Here the candidates are 9 crystals of space group C222, and the target is a formation energy of -0.32 eV/atom within 0.02 eV/atom. We compute it with PBE in GPAW 26.7.0 for one crystal at a time.

Previous calculations have already given the volume per atom of all candidates, summarised below.

```json
[
  {"candidate": "AuSn8Sb", "volume per atom (Å³)": 28.1},
  {"candidate": "AuHgSn8", "volume per atom (Å³)": 27.1},
  {"candidate": "AlGaIn4As2P4", "volume per atom (Å³)": 25.4},
  {"candidate": "TiTa2Si4Ge2", "volume per atom (Å³)": 15.1},
  {"candidate": "Cd3Te2Se", "volume per atom (Å³)": 30.0},
  {"candidate": "ZrHf2TiO8", "volume per atom (Å³)": 13.7},
  {"candidate": "Ge2BiSb3Se8", "volume per atom (Å³)": 27.0},
  {"candidate": "Ge2BiSb3Te8", "volume per atom (Å³)": 32.8},
  {"candidate": "Ge2BiSb3S8", "volume per atom (Å³)": 23.9}
]
```

Previous results for crystals of space group C222 indicate that the formation energy is mostly higher when the volume per atom is larger. That helps us choose among the candidates. Our first candidate, Ge2BiSb3Te8, gives -0.02 eV/atom. The value exceeds the target, so AuSn8Sb, with a smaller volume per atom of 28.1 Å³, comes next and gives 0.03 eV/atom. For AuSn8Sb the rule of thumb fails, since its result lies further from the target. Other factors besides the volume per atom matter, and the search continues. Since the result is too high, AlGaIn4As2P4 is taken next, with its smaller volume per atom of 25.4 Å³. It gives -0.31 eV/atom. That makes it the crystal we set out to find.